Finding the pressure that gives LaCrAsO (P4/nmm) a chosen maximum atomic spin moment

For LaCrAsO (P4/nmm), the question is which pressure gives a maximum atomic spin moment of 2.15 μB within 0.01 μB. It is answered with PBE calculations, run in VASP 6.6.1. The calculations start from structures that had been relaxed beforehand with PBEsol. Calculations can be run only at the settings 0, 1.5, 3, 4.5 and 6 GPa, so the answer has to be taken from among these values.

At 0 GPa, the first run yields 2.23 μB. The first run used a setting at one end of the available range, and its result was too high. Only settings on one side of it remain, so the next run uses 3 GPa, which gives 2.19 μB. A straight line through the last two runs reaches the target at about 6.0 GPa. The nearest available setting is 6 GPa, which gives 2.12 μB. The last two results, joined by a straight line, reach the target at about 4.7 GPa. A run at 4.5 GPa, the nearest setting, gives 2.15 μB. This is within the tolerance of the target, so the search ends after four runs.